# Choosing the strain along [001] under uniaxial stress that gives Nb6CoCu (Pm-3) its target density

Problem: at which strain along [001] under uniaxial stress does the density of Nb6CoCu (Pm-3) reach 8.64 g/cm³, to within 0.01 g/cm³? This is answered by calculations with r2SCAN in VASP. The runs are restricted to -1.6, -0.8, 0, +0.8 and +1.6 %, and no other settings are available.

We start at +1.6 % and obtain 8.56 g/cm³.

So far the result is too low, and stretching a crystal usually lowers its density. This points to 0 %, where we obtain 8.63 g/cm³.

That is close enough to the target, so we stop here.